# Solution: picking one of the crystals of space group P3m1 with a set bulk modulus

Using GFN1-xTB in tblite, candidates among 12 crystals of space group P3m1 are calculated one by one until one has a bulk modulus within 1 GPa of 95 GPa. Earlier calculations give the following values of mean nearest-neighbour distance for the candidates.

<table>
<tr><th>candidate</th><th>mean nearest-neighbour distance (Å)</th></tr>
<tr><td>AlB5As2P4</td><td>1.9662</td></tr>
<tr><td>Ge3C</td><td>2.1820</td></tr>
<tr><td>Si2Sn</td><td>2.4895</td></tr>
<tr><td>Si3Ge3PbC</td><td>2.2848</td></tr>
<tr><td>Al3AsP2</td><td>2.3888</td></tr>
<tr><td>AlGa3In2P6</td><td>2.4386</td></tr>
<tr><td>Ge7Sn</td><td>2.5056</td></tr>
<tr><td>Al5GaAs3P3</td><td>2.3952</td></tr>
<tr><td>Si3Ge3SnC</td><td>2.2652</td></tr>
<tr><td>Ga2InP3</td><td>2.4433</td></tr>
<tr><td>Al2AsP</td><td>2.3879</td></tr>
<tr><td>AlGa4InAs6</td><td>2.4689</td></tr>
</table>

Since earlier results for crystals of space group P3m1 mostly pair a larger mean nearest-neighbour distance with a lower bulk modulus, this trend directs the search.

For AlB5As2P4, the first candidate, the calculation gives 128 GPa. Since the value is too high, the search moves to a larger mean nearest-neighbour distance. The choice is Si3Ge3PbC (2.2848 Å), which gives 82 GPa. The straight line through the last two points meets the target at a mean nearest-neighbour distance near 2.1948 Å. The candidate closest to this is Ge3C (2.1820 Å): 95 GPa. Since this result meets the target within the tolerance, this crystal is the answer.